This search looks for the biaxial strain in the (100) plane at which ScTaO4 (P2/c) has a minimum direct gap of 3.972 eV, within 0.007 eV. Each run uses PBEsol in GPAW. Runs are available only at -0.8, 0, +0.8 and +1.6 %.

The search starts at 0 %. The result is 4.075 eV. This lies above the target. A single run cannot show the trend, so the next run is at +0.8 %. The result is 4.034 eV. A linear estimate from the last two runs puts the target near +2.01 %. The closest setting is +1.6 %, which gives 3.973 eV. This value lies close enough to the target of 3.972 eV. The search is complete.